The problem is to find the biaxial strain in the (001) plane at which the Fermi velocity of IrRuSiGe (P4mm) reaches 4.012 ×10⁵ m/s, within 0.050 ×10⁵ m/s. Calculations with optB88-vdW in CP2K 2026.2 are used to answer it. The search is restricted to the settings at which runs can be performed, namely -1, -0.5, 0, +0.5 and +1 %.

At 0 %, the initial run gives 4.451 ×10⁵ m/s. The result lies above the target. To learn in which direction to move, we make a second run at -1 % and obtain 4.990 ×10⁵ m/s. A linear estimate from the last two results places the target near +0.81 %. We therefore run at +1 %, the nearest setting available, and obtain 4.039 ×10⁵ m/s. The result therefore meets the target within the tolerance. In total, three runs were needed.